Among 9 crystals of space group P3m1, which one has a Debye temperature of 425.13 K, to within 20.00 K? Candidates are calculated one after the other with MACE-MPA-0 in MACE 0.3.16.

The following table gives the mean nearest-neighbour distance of each candidate, taken from previous calculations.

<table>
<tr><th>candidate</th><th>mean nearest-neighbour distance (Å)</th></tr>
<tr><td>NbAlMo</td><td>2.73</td></tr>
<tr><td>InBPN</td><td>1.83</td></tr>
<tr><td>CrWMo2N4</td><td>2.13</td></tr>
<tr><td>SrHfCO</td><td>2.15</td></tr>
<tr><td>LaEuO3</td><td>2.40</td></tr>
<tr><td>HfNb2CN2</td><td>2.23</td></tr>
<tr><td>AlWN2</td><td>1.90</td></tr>
<tr><td>GaInSb2</td><td>2.74</td></tr>
<tr><td>TiNbMo2N4</td><td>2.15</td></tr>
</table>

Earlier results for crystals of space group P3m1 show that those with a larger mean nearest-neighbour distance mostly have a lower Debye temperature. This relation is used to guide the choice of candidates. The first candidate is GaInSb2, whose Debye temperature comes out as 208.23 K. This is too low, so a crystal with a smaller mean nearest-neighbour distance is chosen next: LaEuO3, with a mean nearest-neighbour distance of 2.40 Å. It gives 300.00 K. From the last two results, a linear estimate indicates a mean nearest-neighbour distance of approximately 1.94 Å. The next candidate is therefore AlWN2 (1.90 Å), with the result 431.01 K. This crystal meets the criterion, and no further candidates need to be examined.